So, for ZrGe3O8 (C222), we're looking for the biaxial strain in the (001) plane where the minimum direct gap comes out at 2.209 eV, within 0.007 eV. Each run is a PBE calculation in CP2K. Here the choice is fixed in advance: a run is possible at -0.5, 0, +0.5 and +1 % and at no other setting.

The first run, at 0 %, gives 2.189 eV.

Lower than we want. A single run can't show the direction, so we take +1 % next and get 2.108 eV.

Going that way made it worse, so we switch to -0.5 %, on the other side, and get 2.225 eV.

So the search ends without a hit. -0.5 % and 0 % are neighbours, and 2.209 eV falls between their results, but neither is within the tolerance. The closer one is -0.5 %, at 2.225 eV. A straight line between the two reaches 2.209 eV at about -0.28 %.